For Co2NiS4 (spinel), the biaxial strain in the (110) plane is to be found at which the mean nearest-neighbour distance equals 2.138 Å to within 0.001 Å. The question is answered by calculations with PBEsol, using VASP 6.6.1. No settings other than -3.6, -2.4, -1.2 and 0 % were considered in the calculations.

The value obtained in the first run, at -3.6 %, is 2.130 Å. The next run used -1.2 %, which gave 2.148 Å. This setting was chosen on the side indicated by physics, since stretching a crystal usually moves its atoms apart and the preceding value was too low.

The last two runs, joined by a straight line, place the target at about -2.5 %. At -2.4 %, the nearest setting available, 2.138 Å is obtained. The deviation from the target is within the tolerance. The search was therefore closed.